For CsPbI2Br (P4/mmm), the aim is a band gap of 0.614 eV within 0.030 eV. The pressure is varied, and each setting is calculated with LDA in CP2K. The calculations are restricted to the following settings: 0, 1, 2 and 4 GPa.

We begin at 0 GPa, which yields 0.932 eV.

Since the value from the first run is too high and that run already used the end of the range, every remaining candidate lies on one side. The next candidate, 1 GPa, gives 0.772 eV.

From a straight line through the latest two values, the target falls at roughly 2.0 GPa. Running the nearest setting, 2 GPa, gives 0.625 eV.

This is within the tolerance of the target, so the search ends here.